### Matching a wanted net spin moment per atom within a set of crystals of space group Pbam that contain boron

This search looks among 13 crystals of space group Pbam that contain boron for one with a net spin moment per atom of 1.345 μB, within 0.100 μB. Candidates are calculated one by one with PBE+U in VASP.

For each candidate, earlier calculations provide the volume per atom. These values are given in the table.

```
candidate  volume per atom (Å³)
GdFeB4                      9.7
GdVB4                      10.2
GdTiB3C                    10.3
Gd2Ir5B4                   13.5
Eu2CoB10                   10.4
GdWB4                      10.8
Eu4BC4                     21.5
GdOsB4                     10.4
EuB2C                      12.1
Gd2PtB10                   10.5
GdRuB4                     10.4
Gd4B2C3                    18.2
GdCrB3C                     9.6
```

We choose candidates using a trend in earlier results for crystals of space group Pbam that contain boron. In these, the net spin moment per atom is mostly larger when the volume per atom is larger.

Gd2PtB10 is the first candidate. It gives 0.000 μB. Since the value is too low, we move to a larger volume per atom. The candidate is Gd2Ir5B4 (13.5 Å³), which gives 1.276 μB. The result is close enough to the target of 1.345 μB. This crystal is the answer, found after two runs.